This memo records a search for the biaxial strain in the (0001) plane at which Zn3CdSe2S2 (P3m1) reaches a minimum direct gap of 0.68 eV, give or take 0.01 eV. All runs use PBE in VASP. Only the following settings can be run: -3.6, -2.4, -1.2 and 0 %.

My first setting was 0 %, which gives 0.70 eV. The first run was at the end of the setting range, and its value was too high. With only one direction left, I moved to -2.4 %, which gave 0.59 eV.

Somewhere between -2.4 % and 0 % the result should pass the target. At -1.2 %, inside that range, I get 0.65 eV. The search ends without a match. Between the neighbouring settings -1.2 % and 0 % the result crosses 0.68 eV, but neither run is within tolerance. I record 0 % as the closest, with 0.70 eV, and estimate by straight-line interpolation that 0.68 eV would be reached at about -0.5 %.

The table below lists every run described above, in the order I made them.

```
strain (%),minimum direct gap (eV)
0,0.70
-2.4,0.59
-1.2,0.65
```